## Finding the share of Sn replaced by Ge that gives Sn3N4 (I-43d) a chosen formation energy

For Sn3N4 (I-43d), the question is which share of Sn replaced by Ge gives a formation energy of -0.04 eV/atom within 0.02 eV/atom. It is answered with MACE-MPA-0 calculations, run in MACE 0.3.16. Only the settings 0, 66.7, 83.3 and 100 % are available for runs.

The first run, at 66.7 %, gives 0.05 eV/atom.

This lies above the target. To see which way the value moves, a second run is made at 83.3 %, which gives 0.03 eV/atom.

The result approached the target but fell short, so the search continues at 100 %, which gives -0.03 eV/atom.

This is within the tolerance of the target, so the search ends after three runs.